**Matching the density of CaCO3 (R-3c) to a target by changing the pressure**

This section finds the pressure that gives CaCO3 (R-3c) a density of 3.252 g/cm³. The tolerance is 0.030 g/cm³. r2SCAN+rVV10 calculations in VASP are used. Calculations can be done at 0, 5, 10 and 20 GPa only.

At 0 GPa, the first run gives 2.730 g/cm³.

The last result is too low, and pressure raises the density. The next setting is 10 GPa. It yields 3.015 g/cm³.

From a straight line through the last two points, the target lies at about 18.3 GPa. The run at 20 GPa gives 3.256 g/cm³.

That is close enough to 3.252 g/cm³. No further runs are needed.